Calculations with r2SCAN in the unnamed plane-wave code determine the share of N replaced by C at which the lattice parameter b of YSc4N5 (C2/m) comes to 3.248 Å, within 0.001 Å. Runs can be performed at 0, 4, 6.67 and 10 % and at no other setting.

The search begins at 0 %, giving 3.240 Å. With the first run at an extreme setting giving too low a value, the search can continue on one side only. It continues with 4 %, which gives 3.244 Å.

The last two runs, joined by a straight line, reach the target at about 8.0 %. The run at 6.67 %, the nearest setting, yields 3.248 Å. The result is within the tolerance, so the search stops here, after three runs.